Which pressure gives Na2Se (antifluorite) a Poisson's ratio of 0.295, within 0.002? To find out, we ran PBEsol calculations in Quantum ESPRESSO at several settings. The available settings for this search are 0, 0.5, 1 and 2 GPa, so the answer has to be taken from these alone.

The initial setting is 0 GPa, and it gives 0.253. With the first run at the extreme setting and its value too low, there is no room to move outward. The search proceeds with 1 GPa and obtains 0.276. From a straight line through the latest two values, the target falls at roughly 1.83 GPa. Running the nearest setting, 2 GPa, gives 0.296. This is within the tolerance, and the search ends with three runs in total.

The table below lists all runs described above, in the order in which they were made.

\begin{tabular}{lr}
\hline
pressure (GPa) & Poisson's ratio \\
\hline
0 & 0.253 \\
1 & 0.276 \\
2 & 0.296 \\
\hline
\end{tabular}